Among 12 crystals of four elements, we look for one with an elastic constant C13 of 27.5 GPa, to within 5.0 GPa. Candidates are calculated one after another with PBEsol in GPAW. Previous calculations supply the mean nearest-neighbour distance for all candidates. They are collected in the following table.

```
candidate	structure	mean nearest-neighbour distance (Å)
MnCr3AlGa	P4mm	2.4242
Zn3TeSeS	P3m1	2.4077
Zn2GeSnP4	I-4	2.3683
Zn6TeSe3S2	P3m1	2.3950
TaWSiC	P3m1	2.2985
ZrPbSeO2	P4/mmm	2.3663
CdSn2Se2S	P3m1	2.8515
La2LuScO6	P-6m2	2.1656
RbSn2AsBr2	P-6m2	3.1097
TiCr2WC2	P4mm	1.9811
AlAgHg2Te4	I-42m	2.6964
AlCd2CuTe4	I-42m	2.6362
```

For crystals of four elements, earlier results link mean nearest-neighbour distance and elastic constant C13: where the mean nearest-neighbour distance is larger, the elastic constant C13 is mostly lower. This trend guides the choice.

Starting with TiCr2WC2, the elastic constant C13 comes out as 152.1 GPa. The value exceeds the target. A crystal with a larger mean nearest-neighbour distance is next, AlAgHg2Te4 with 2.6964 Å, and it gives 39.7 GPa. From a straight line through the two latest results, the target lies at a mean nearest-neighbour distance of roughly 2.7740 Å. We take CdSn2Se2S, with 2.8515 Å, and obtain 50.6 GPa. Against the rule of thumb, CdSn2Se2S moved the value away from the target. The mean nearest-neighbour distance alone does not decide the outcome. As the result is too high, RbSn2AsBr2 is calculated next, its mean nearest-neighbour distance of 3.1097 Å being larger. It yields 25.5 GPa. Its value matches the target of 27.5 GPa within the tolerance, so this is the crystal we were looking for.